**Identifying a crystal with a chosen minimum direct gap among sheets that contain molybdenum**

We search 12 sheets that contain molybdenum for one with a minimum direct gap of 1.352 eV to within 0.060 eV, computing each candidate in turn with PBE in VASP 6.6.1. Earlier calculations give the mean nearest-neighbour distance of each candidate:

| candidate | mean nearest-neighbour distance (Å) |
|---|---|
| WMoO4 | 2.041 |
| WMo2S6 | 2.412 |
| Ta2MoSeS5 | 2.458 |
| Mo2TeSeS2 | 2.493 |
| MoO2 | 2.041 |
| Mo2TeSe3 | 2.574 |
| MoSnS4 | 2.459 |
| WMoTe2Se2 | 2.612 |
| HfNb2MoSe4S4 | 2.516 |
| HfMoSnS6 | 2.471 |
| W2Mo2Se3S5 | 2.444 |
| MoS3 | 2.194 |

Among sheets that contain molybdenum, previous calculations indicate that those with a larger mean nearest-neighbour distance tend to have a smaller minimum direct gap. The search uses this trend.

The search begins with WMoTe2Se2. Its calculated minimum direct gap is 1.242 eV. Too low: the next candidate needs a smaller mean nearest-neighbour distance. Mo2TeSe3, at 2.574 Å, yields 1.329 eV. No further candidates need to be examined, since this crystal meets the tolerance.